Among 10 crystals that contain lanthanum, the one with a formation energy of -2.240 eV/atom, within 0.100 eV/atom, is sought. The formation energy is calculated for one candidate at a time, with PBEsol in VASP 6.6.1. Earlier calculations give the following values of volume per atom for the candidates.

| candidate | structure | volume per atom (Å³) |
|---|---|---|
| LaCdHg2 | Heusler | 24.256 |
| LaNdZr2O7 | Imma | 13.804 |
| LaScAlN3 | P3m1 | 12.213 |
| RbLaSi4 | Pmmm | 25.940 |
| LaScCdO4 | I4mm | 14.195 |
| KLaZr2O6 | Pmm2 | 14.044 |
| La2Ti2SeO5 | P4/mmm | 14.075 |
| Li2La | P6/mmm | 25.660 |
| La2Hg | I4/mmm | 29.867 |
| La4Bi3 | I-43d | 32.893 |

Earlier results are available for crystals that contain lanthanum. They show that those with a larger volume per atom mostly have a higher formation energy, and the candidates are chosen accordingly. The first choice is Li2La, with a result of 0.134 eV/atom. The value is too high. The next candidate, LaNdZr2O7, has a smaller volume per atom (13.804 Å³). For it, -3.577 eV/atom is obtained. Too low a value is found. Next comes LaCdHg2, whose volume per atom is larger, at 24.256 Å³. The result is -0.526 eV/atom. The result is too high. A smaller volume per atom is therefore sought. LaScCdO4 is chosen (14.195 Å³), and it gives -2.281 eV/atom. This crystal meets the requirement. The search is finished after four runs.